This example asks at which pressure the lattice parameter a of C (diamond) equals 3.5410 Å, to within 0.0020 Å. We answer it by calculations in LAMMPS 22 Jul 2025 with LCBOP. Calculations are available only at the following settings: 0, 3, 6, 9 and 12 GPa.

A first run at 0 GPa yields 3.5652 Å.

The value so far is too high. Since pressure usually shortens the lattice parameters, the next setting should lie on the side this indicates, so we try 3 GPa. It gives 3.5573 Å.

If we draw a straight line through the last two results, it meets the target near 9.2 GPa. We run at 9 GPa, the closest setting available, and obtain 3.5421 Å.

That is close enough to 3.5410 Å, and the search stops after three runs.